The question addressed here is which strain along [010] under uniaxial stress gives Si5Ge6Sn (C2) a volume per atom of 22.44 Å³, with a tolerance of 0.02 Å³. The answer is obtained from PBEsol calculations in GPAW. Runs can be carried out at 0, +1, +2 and +3 % only.

Starting at +3 %, the value obtained is 22.75 Å³. At this stage the result is too high. It is known that stretching a crystal usually gives it more volume. The search therefore moves to +2 %, where the calculated value is 22.65 Å³. A straight line through the last two runs reaches the target at about -0.1 %. The nearest available setting is 0 %, which gives 22.45 Å³. The result matches the target within the tolerance, and the workflow stops after three runs.